**Which share of Ba replaced by Sr gives BaO (rock salt) the wanted density**

Question: which share of Ba replaced by Sr brings the density of BaO (rock salt) to 5.29 g/cm³, within 0.05 g/cm³? Method: r2SCAN in the unnamed code. Only 0, 25, 50, 75 and 100 % can be used as settings.

The first run, at 0 %, gives 5.98 g/cm³. The first run sat at the edge of the available settings. It came out too high. Settings on only one side are left to try. The run with 25 % gives 5.74 g/cm³.

A linear estimate from the last two runs puts the target near 72 %. The run is made at 75 %, the closest available setting. The result is 5.26 g/cm³. That is within the allowed distance from 5.29 g/cm³. The search is complete.